The goal is to find, among 8 crystals that contain titanium, one with a formation energy of -0.661 eV/atom to within 0.050 eV/atom. We compute the formation energy candidate by candidate, using PBE in VASP 6.6.1.

The table below lists the mean nearest-neighbour distance of each candidate, known from earlier calculations.

| candidate | structure | mean nearest-neighbour distance (Å) |
|---|---|---|
| Hf2TiTaN4 | P2/m | 2.2073 |
| TiBO3 | R-3c | 1.5273 |
| Ti2NiCu3W2 | I4mm | 2.5800 |
| Ti2NbMoSi8 | Pmm2 | 2.5087 |
| Ti3CN2 | P2_1/m | 2.1232 |
| TiAlCoPt | P4mm | 2.6010 |
| Ti4ZnGaC2 | P-6m2 | 2.2997 |
| TiV2MoSi8 | Pmm2 | 2.4794 |

Because earlier results for crystals that contain titanium show a larger mean nearest-neighbour distance mostly paired with a higher formation energy, the mean nearest-neighbour distance guides which candidate to try.

1. Starting with TiBO3, we get a formation energy of -2.598 eV/atom.
2. This undershoots. The search turns to Ti4ZnGaC2, whose mean nearest-neighbour distance is larger at 2.2997 Å. The result is -0.688 eV/atom.

That matches -0.661 eV/atom, so the search ends here after two runs.